Task: among 9 films that contain phosphorus, find one with a surface energy of 0.51 J/m², within 0.01 J/m². The surface energy is calculated one candidate at a time with MACE-MPA-0+D3(BJ) in MACE 0.3.16. For each candidate, earlier calculations have already given the mean nearest-neighbour distance:

| candidate | crystal structure | film | mean nearest-neighbour distance (Å) |
|---|---|---|---|
| In6SbAs2P3(10-10) | P31m | 6.4 Å | 2.57 |
| Ga5As2P3(100) | I-4m2 | 7.9 Å | 2.36 |
| In3AsPN(010) | Cm | 4.0 Å | 2.25 |
| AlInP2(11-20) | R3m | 6.1 Å | 2.38 |
| SrCaPCl(110) | P4/mmm | 15.2 Å | 2.87 |
| GaIn2P3(11-20) | P3m1 | 10.1 Å | 2.44 |
| Ga3SbP2(010) | Imm2 | 6.1 Å | 2.38 |
| In5Sb2AsP2(11-20) | R3m | 6.5 Å | 2.62 |
| Al2GaAsP2(11-20) | P3m1 | 5.9 Å | 2.34 |

The choice rests on earlier results for films that contain phosphorus. There, the surface energy is mostly lower where the mean nearest-neighbour distance is larger. First up: In3AsPN(010). Result: 0.66 J/m². Above target, so AlInP2(11-20) is chosen for its larger mean nearest-neighbour distance of 2.38 Å. It yields 0.91 J/m². The rule of thumb fails for AlInP2(11-20), whose result drifted from the target. More than mean nearest-neighbour distance is at work. To bring the value down, the next candidate has a larger mean nearest-neighbour distance: In5Sb2AsP2(11-20) (2.62 Å). It returns 0.61 J/m². Too high. A crystal with a larger mean nearest-neighbour distance comes next: SrCaPCl(110), at 2.87 Å. It gives 0.51 J/m². Done in four runs: this crystal is the one that was looked for.